Among 11 crystals of space group I-4m2, we look for a maximum zone-centre phonon frequency without LO shift of 1034.49 cm⁻¹ within 30.00 cm⁻¹. Candidates are run one after another with SevenNet-l3i5 in SevenNet. Below, each candidate is listed with its volume per atom from earlier calculations.

```
candidate    volume per atom (Å³)
Zr2HfAlN4                    11.5
TiSi2SnO8                    10.5
CoNi2Ru3Si3                  13.7
Ge4Sn                        25.8
GdNiRuSi2                    16.1
BeHg2Te2Se                   29.6
ZrSi2SnO8                    11.2
ScAgSO                       16.2
ScNbO4                       13.7
YTaSi2O8                     11.3
HfSi2SnO8                    11.0
```

Earlier results for crystals of space group I-4m2 show that those with a larger volume per atom mostly have a lower maximum zone-centre phonon frequency without LO shift. This guides the choice of candidates.

For ScAgSO, the first candidate, the result is 421.80 cm⁻¹.

With the result too low, we turn to HfSi2SnO8, which has a smaller volume per atom (11.0 Å³). Result: 968.21 cm⁻¹.

Since the result falls short, the next pick has a smaller volume per atom: TiSi2SnO8 at 10.5 Å³, yielding 1006.49 cm⁻¹.

Target met: TiSi2SnO8 yields 1006.49 cm⁻¹, using three runs in total.